### How the band gap of Si3CO8 (C2) depends on biaxial strain in the (001) plane

We want the biaxial strain in the (001) plane at which Si3CO8 (C2) has a band gap of 9.80 eV, give or take 0.01 eV. I used GLLB-SC in GPAW to find it. The geometries come from an earlier relaxation with PBEsol. That is not the method behind the values here. Any run would have to use one of -1.5, -0.75, 0, +0.75 and +1.5 %.

Starting at 0 %, I got 9.88 eV. That lies above the target. A second run at -1.5 % was needed to find the direction. It gives 9.93 eV.

The last step moved the result away from the target. +0.75 %, on the opposite side, gives 9.84 eV. A linear estimate through the last two runs points to about +1.75 %. +1.5 % is the nearest setting available, and it gives 9.80 eV. That is within the tolerance, so the search stops here.